The aim is to determine at which strain along [100] under uniaxial stress the minimum direct gap of Sr2HfTiO6 (Pmm2) reaches 2.683 eV, within 0.007 eV. This is addressed with calculations at the PBEsol level in VASP 6.6.1. Calculations are available only at 0, +0.75, +1.5 and +2.25 %.

At 0 %, the starting point, the calculation gives 2.742 eV. A value that is too high at the very edge of the range leaves only one direction open. Accordingly, +1.5 % is tried next, with a result of 2.663 eV. The target lies between the results at 0 % and +1.5 %, so the next run is made at +0.75 %, between the two. It gives 2.696 eV. No available setting meets the target. The results for the adjacent settings +0.75 % and +1.5 % bracket 2.683 eV, yet both fall outside the tolerance. The nearest result is that of +0.75 %, namely 2.696 eV, and a straight line between the two results reaches the target at roughly +1.05 %.